This search looks for the shear strain between [110] and [001] that brings the Fermi velocity of NbAlRu2 (P4/mmm) to 4.50 ×10⁵ m/s within 0.01 ×10⁵ m/s. All runs use PBE in Quantum ESPRESSO. Before these calculations, all structures were relaxed with LDA. We can run the calculations at 0, +2.25, +4.5 and +6.75 %, and at no other settings.

The first run, at 0 %, gives 4.54 ×10⁵ m/s. Starting from an end setting gave a result that is too high. The search therefore proceeds in the one direction left open, to +2.25 %, where the result is 4.50 ×10⁵ m/s. With 4.50 ×10⁵ m/s at +2.25 %, the target of 4.50 ×10⁵ m/s is met after two runs.